Using SG4 in VASP, I vary the share of O replaced by S until the gap between filled and empty levels of MgAl2O4 (Cmcm) is 5.08 eV to within 0.06 eV. For this, I am restricted to runs at 0, 2.5, 4.17 and 6.25 %.

I started at 6.25 % and got 3.84 eV.

My starting point was already at the end of the range, and the result there was too low. That leaves only one direction to go, so the next run was 2.5 %, which gave 4.41 eV.

The last step went the right way but not far enough, so I went further, to 0 %. It gives 5.04 eV.

Close enough to 5.08 eV. Search done.

For the record, these are all the runs in the order they were made.

```
share replaced (%)	gap between filled and empty levels (eV)
6.25	3.84
2.5	4.41
0	5.04
```